Finding the pressure at which the minimum direct gap of RbIn2AgBr8 (P-1) is 1.292 eV, within 0.007 eV, took several r2SCAN calculations in VASP 6.6.1, which I describe below. Bear in mind that the calculations can be set up at 0, 1, 2 and 4 GPa and at no other settings.

The first run, at 0 GPa, gave 1.277 eV. With the first run at the very end of the range and its value too low, there was just one direction left to go. 1 GPa came next and gave 1.312 eV. The search ended without a match. The target of 1.292 eV lies between the results for the neighbouring settings 0 GPa and 1 GPa, but neither comes within the tolerance. 0 GPa is the closer one, giving 1.277 eV. Interpolating linearly between the two, the target would be reached at about 0.4 GPa.